### Finding the pressure that gives Al3GaO6 (R3) a chosen minimum direct gap

Using VASP 6.6.1 with HSEsol, we search for the pressure at which Al3GaO6 (R3) reaches a minimum direct gap of 7.27 eV, within 0.03 eV. The crystal structures were relaxed beforehand with PBEsol, a different method from the one used for these values. Calculations are available only at the following settings: 0, 4, 8 and 12 GPa.

Our starting point is 0 GPa, which gives 6.72 eV. Since the first run already sat at one end of the range of settings and its value was too low, the remaining candidates all lie on one side of it. Of these, 8 GPa comes next, and it gives 7.09 eV.

Taking the last two runs and joining them with a straight line, we expect the target at roughly 11.9 GPa. The closest available setting, 12 GPa, gives 7.26 eV. The search therefore ends after three runs, since the result is within the tolerance.